At what thickness of a film with (110) faces does the band gap of BeSiAs2 (I-42d) come to 2.0 eV, within a tolerance of 0.1 eV? This is settled by calculations at the HSE06@PBE level in GPAW. All structures had been relaxed beforehand at the r2SCAN level. Calculations are, however, available only at 3.8, 7.5, 11.3 and 15.1 Å, so the answer must be drawn from these settings alone.

At 11.3 Å, the calculation yields 1.1 eV.

As the value is below the target and the direction is not yet known, a second point is taken at 15.1 Å, giving 1.0 eV.

Since the previous step led away from the target, the setting is taken to 7.5 Å on the other side, where the result is 1.2 eV.

The direction was correct and the distance insufficient. A run at 3.8 Å, further along, gives 2.0 eV.

With the target met to within the tolerance, nothing further is required.

For reference, every run is gathered in the following table, arranged in the order in which it was made.

```
thickness (Å),band gap (eV)
11.3,1.1
15.1,1.0
7.5,1.2
3.8,2.0
```